This search looks for the biaxial strain in the (001) plane at which the band gap of GaInP2 (P-4m2) equals 0.73 eV, with a tolerance of 0.01 eV. The calculations are done with PBE in CP2K. Only the settings -2, -1, 0, +1 and +2 % can be computed.

At 0 %, the starting point, the result is 0.69 eV.

This is too low, and one run does not show which direction to take. A second run at -2 % gives 0.76 eV.

A linear estimate from the last two results puts the target near -1.1 %. The closest setting available, -1 %, gives 0.73 eV.

This meets the tolerance. The search is complete.